# Screening crystals that contain aluminium for a target density

Which of 11 crystals that contain aluminium has a density of 5.88 g/cm³? A deviation of up to 0.09 g/cm³ is accepted. The density is computed with SevenNet-0 in SevenNet, for one crystal after another.

The table below gives the known mean atomic mass of each candidate.

\begin{tabular}{lrr}
\hline
candidate & structure & mean atomic mass (u) \\
\hline
GaAlN2 & P3m1 & 31.18 \\
AlGaCu2Se4 & P-3m1 & 67.46 \\
ScAlGa2O6 & Cm & 30.74 \\
LiAlS2 & R3m & 24.51 \\
AlGaSe3 & C2/m & 66.72 \\
AlGaBi2 & P-4m2 & 128.67 \\
YAl2Ga2N5 & R3m & 35.24 \\
AlInO3 & R-3c & 37.96 \\
Zr10Al3Sb3 & P-62m & 84.90 \\
AlInAsP & Pm & 61.92 \\
Ti6AlN7 & C2/m & 29.45 \\
\hline
\end{tabular}

For crystals that contain aluminium, earlier results show a trend. Where the mean atomic mass is higher, the density is mostly higher. The choice of candidates follows this trend.

Ti6AlN7 is calculated first. It gives 5.13 g/cm³. The value falls short of the target. A crystal with a higher mean atomic mass is chosen next: AlInO3, at 37.96 u. It gives 6.10 g/cm³. The linear estimate through the last two points is a mean atomic mass of about 36.03 u. No remaining candidate matches it exactly. YAl2Ga2N5 is nearest, at 35.24 u, and gives 5.72 g/cm³. The search ends without a match. The results so far and the search rule place the wanted mean atomic mass between 35.24 u and 37.96 u. None of the untried candidates has a value in that range. The closest result was for YAl2Ga2N5, with 5.72 g/cm³.